# Which of the crystals of three elements has the wanted effective hole mass

There are 8 crystals of three elements to choose from. We want one with an effective hole mass of 0.513 mₑ, give or take 0.040 mₑ. We calculate one candidate at a time with TASK in GPAW. Before these calculations, the structures had been relaxed with a different method, PBEsol. The table below lists the band gap of each candidate. These values come from earlier calculations.

```
candidate  structure  band gap (eV)
AlInP2          P3m1           2.38
Si4GeSn        I-4m2           0.67
Al2GaAs3       I-4m2           2.37
KInS2           R-3m           3.33
Si4GePb         Imm2           0.43
Ba2SeS3           P1           1.67
Sc3BiO6           R3           4.10
GaIn2P3        I-4m2           1.99
```

The choice was guided by earlier results for crystals of three elements. In that group, those with a larger band gap mostly have a larger effective hole mass.

The search begins with Sc3BiO6. Its effective hole mass is 4.879 mₑ. That value is too high. We move to a smaller band gap and take Si4GeSn, whose band gap is 0.67 eV. The result is 0.161 mₑ. That value is too low. We move to a larger band gap and take Ba2SeS3, whose band gap is 1.67 eV. The result is 1.241 mₑ. After three runs, the search did not find the wanted crystal. Its band gap should lie between 0.67 eV and 1.67 eV, given the search rule and the results so far. We have no untried candidate with a band gap in that range. Of the crystals we tried, Si4GeSn came closest, with 0.161 mₑ.